**Search among crystals that contain lanthanum for a given formation energy**

Sought: which of 15 crystals that contain lanthanum has a formation energy of -1.174 eV/atom, within 0.100 eV/atom. The formation energy is calculated with r2SCAN in VASP 6.6.1, one candidate at a time. Values of volume per atom from earlier calculations are given for each candidate in the table below.

```
candidate	volume per atom (Å³)
LiLaSb2O7 (I-4m2)	13.58
LaNbO4 (P2/c)	13.76
La2C2BrN4Cl (Pm)	16.53
LiLa2MgAg4 (P4/mmm)	23.54
LaCu2 (P6/mmm)	20.62
LaYRh2As2 (Pmm2)	20.99
La3YN4 (Pm-3m)	17.70
LiLa2Rh2 (P4/mbm)	23.07
LaNbO3 (cubic perovskite)	13.28
LaLuS3 (C2/m)	24.73
LaY3Zr4O14 (R-3m)	13.46
LaAuTe2 (Pnnm)	35.05
LaSc3S6 (Imm2)	22.44
LaIn4Bi3O12 (Pm)	13.88
LaAgSe2 (P2_12_12_1)	27.76
```

Previous results for crystals that contain lanthanum indicate that a larger volume per atom mostly comes with a higher formation energy. Candidates were chosen with this in mind.

First candidate: LaNbO4. Result: -3.484 eV/atom. Too low. Next comes LaAgSe2, whose volume per atom is larger (27.76 Å³). Result: -1.491 eV/atom. Since the last value falls short of the target, a candidate with a larger volume per atom is chosen. LaAuTe2 (35.05 Å³) gives -1.151 eV/atom. This crystal meets the target. The search was completed in three runs.